Which of 10 crystals of space group Pmm2 that contain selenium has a formation energy of −0.5677 eV/atom, within 0.0200 eV/atom? Runs with PET-OMat-S+D3(BJ) in UPET 0.3.1 test one candidate at a time. Known values of mean nearest-neighbour distance from earlier calculations are given in the table for each candidate.

```
candidate  mean nearest-neighbour distance (Å)
ZnCd3SeS3                                2.451
Cd4Te2SeS                                2.654
W2Se3S                                   2.491
ZnCd3Se4                                 2.554
Hg8Te7Se                                 2.798
ZnHgTeSe                                 2.581
Zr3TiSe8                                 2.560
Zn8Te7Se                                 2.589
ZnPbTeSe                                 2.706
Cd4Se3S                                  2.597
```

The choice uses a trend seen before in crystals of space group Pmm2 that contain selenium. Crystals of this kind with a larger mean nearest-neighbour distance mostly have a higher formation energy.

ZnCd3SeS3 is calculated first. The formation energy is −0.6819 eV/atom. Too low. So the next candidate has a larger mean nearest-neighbour distance. This is ZnCd3Se4, at 2.554 Å. Result: −0.5694 eV/atom. This crystal meets the target. The search is complete.